Mean nearest-neighbour distance of AlInAs2 (R3m) as a function of biaxial strain in the (0001) plane

The question is this. At what biaxial strain in the (0001) plane does the mean nearest-neighbour distance of AlInAs2 (R3m) reach 2.549 Å, within 0.001 Å? We answer it with SevenNet-0 calculations in SevenNet 0.13.0. We can only run the calculations at -1.6, -0.8, 0, +0.8 and +1.6 %.

To begin, we take 0 %. This yields 2.539 Å.

So far the value is too low. Since stretching a crystal usually moves its atoms apart, the search moves to +0.8 %. The result is 2.544 Å.

Fit a straight line to the last two points. It meets the target at about +1.60 %. So the next run is at +1.6 %, the nearest setting, and gives 2.549 Å.

That lies within the tolerance. The search is complete after three runs.